Finding the share of Sn replaced by Ge at which Sn3N4 (I-43d) has the required Poisson's ratio

This section looks for the share of Sn replaced by Ge at which the Poisson's ratio of Sn3N4 (I-43d) is 0.324, within 0.003. All runs use MACE-MPA-0 in MACE. The accessible settings are limited to 0, 66.7, 83.3 and 100 %, and no intermediate values can be run.

A first run at 100 % yields 0.286. With the first run at the end of the available range and its result too low, all remaining candidates lie on one side. 83.3 % is tried next and gives 0.300. The last two runs, joined by a straight line, put the target near 55 %. 66.7 % is the closest available setting and gives 0.323. The search is complete, since this value is within the tolerance.